Which of 11 crystals that contain zinc has a minimum direct gap of 1.85 eV, within 0.20 eV? To answer this, the minimum direct gap is calculated for one candidate at a time with rSCAN in Quantum ESPRESSO. Each structure had first been relaxed with PBEsol.

Each candidate is listed below together with its mean atomic mass, which is already known.

| candidate | structure | mean atomic mass (u) |
|---|---|---|
| ZnBe2N2 | P-3m1 | 22.3 |
| RbZnF3 | cubic perovskite | 41.6 |
| MgZn2CdS4 | Pm | 49.5 |
| Rb2CaZnF6 | P4/mmm | 39.0 |
| ZnS | wurtzite | 48.7 |
| ZnS | zinc blende | 48.7 |
| ZnCdO2 | P3m1 | 52.4 |
| CdZnS2 | P-4m2 | 60.5 |
| Zn3P2 | P4_2/nmc | 51.6 |
| MgZnO2 | P-6m2 | 30.4 |
| MgZn4Cd3O8 | Pm | 46.9 |

Among crystals that contain zinc, a higher mean atomic mass has mostly gone with a smaller minimum direct gap in earlier results, and the choice of candidates is guided by this.

The first calculation, for ZnBe2N2, yields 4.10 eV. Since the result exceeds the target, MgZnO2 is chosen next for its higher mean atomic mass of 30.4 u. Its value is 2.58 eV. This is too high, so the next candidate has a higher mean atomic mass: Rb2CaZnF6, with 39.0 u. It gives 6.70 eV. With Rb2CaZnF6 the result moves the wrong way, so the mean atomic mass is only a rough guide. The search continues from here. Since the result exceeds the target, CdZnS2 is chosen next for its higher mean atomic mass of 60.5 u. Its value is 1.87 eV. This is the crystal sought, as its value is close enough to 1.85 eV.